# Screening sheets that contain vanadium for a target work function

Among 12 sheets that contain vanadium, we seek one with a work function of 5.58 eV ± 0.04 eV, computing candidates in turn with PBEsol using Quantum ESPRESSO 7.5.

Earlier calculations give the mean nearest-neighbour distance of each candidate:

| candidate | mean nearest-neighbour distance (Å) |
|---|---|
| VCrCl6 | 2.3297 |
| VSe2 | 2.4563 |
| VMoS4 | 2.3428 |
| VF3 | 1.9384 |
| VSnSe4 | 2.5174 |
| V3Se4 | 2.4946 |
| VSeS | 2.3755 |
| VFeCl6 | 2.3308 |
| VWSe2S2 | 2.3893 |
| VCl3 | 2.3484 |
| VBr3 | 2.5034 |
| V2CO2 | 1.9572 |

The choice is guided by earlier results for sheets that contain vanadium: those with a larger mean nearest-neighbour distance mostly have a smaller work function.

The first candidate, VMoS4, gives 5.99 eV. This is too high, so a crystal with a larger mean nearest-neighbour distance follows: VSnSe4 (2.5174 Å), giving 5.40 eV. A linear estimate places the target near a mean nearest-neighbour distance of 2.4641 Å. The closest remaining candidate, VSe2 at 2.4563 Å, yields 5.03 eV. VSe2 departs from the expected trend, moving away from the target. Factors beyond the mean nearest-neighbour distance matter, and the search continues. To raise the result, the next candidate has a smaller mean nearest-neighbour distance: VCl3 at 2.3484 Å, yielding 5.68 eV. Joining the last two results by a straight line gives a mean nearest-neighbour distance of about 2.3650 Å for the target. VSeS, with 2.3755 Å, is nearest and gives 5.67 eV. Too high. A larger mean nearest-neighbour distance is needed, so VWSe2S2 (mean nearest-neighbour distance 2.3893 Å) is calculated, giving 5.59 eV. The search stops here: this is the crystal sought.